The question is which of 10 crystals that contain platinum has a bulk modulus of 48 GPa, within 6 GPa. The bulk modulus is calculated for one candidate at a time with PBEsol in the unnamed code. The table below lists the volume per atom of each candidate, as known from earlier calculations.

| candidate | structure | volume per atom (Å³) |
|---|---|---|
| TaPt6Mo | P-6m2 | 15.20 |
| PtRhIr2 | P4mm | 14.16 |
| LiPt5 | P6/mmm | 17.25 |
| PtTeS | F-43m | 24.69 |
| Nb3AgPtW3 | Pmmm | 16.34 |
| MnCoNi4Pt2Mo8 | I4/mmm | 13.29 |
| MgTiPt2 | P4/mmm | 15.23 |
| NiPt3Si4 | Pm | 14.14 |
| NbAl5Pt2 | I4/mmm | 15.19 |
| Ti2NbPt | Heusler | 15.51 |

Earlier results for crystals that contain platinum suggest that a larger volume per atom usually goes with a lower bulk modulus, and we use that to guide the choice.

The first candidate is Nb3AgPtW3, with a bulk modulus of 242 GPa.

Too high, so the next choice is PtTeS, whose volume per atom is larger at 24.69 Å³. The result is 46 GPa.

So this is the one, and the search ends after two runs.